At which biaxial strain in the (001) plane does the in-plane stress of Cu2Sb (P4/nmm) reach −2.19 GPa, within 0.20 GPa? This section answers the question with r2SCAN calculations in the unnamed plane-wave code. The runs can only be made at the following settings: -1.5, -0.75, +0.75 and +1.5 %.

The search begins with a run at +1.5 %, which gives 1.95 GPa.

To correct a value that is too high, we use the fact that more stretching needs more tensile stress. This leads to −0.75 %, and the run gives −1.11 GPa.

If we draw a straight line through the last two results, it meets the target at roughly −1.54 %. We use the closest setting, −1.5 %, and obtain −2.31 GPa.

This is within the tolerance, so the search ends after three runs.